Target: volume per atom of TaWMoP3 (P3m1) equal to 14.535 Å³, tolerance 0.009 Å³. Variable: strain along [0001] under uniaxial stress. Method: LDA. Program: GPAW. Runs are available only at the following settings: 0, +1.5, +3 and +4.5 %.

Run 1, at 0 %: 14.360 Å³. As stretching a crystal usually gives it more volume, a value that is too low indicates on which side to continue. The next run uses +1.5 % and yields 14.418 Å³.

From a linear estimate the target lies at about +4.5 %. At +4.5 %, the nearest available setting, the value is 14.540 Å³. This meets the target within the tolerance, which concludes the search.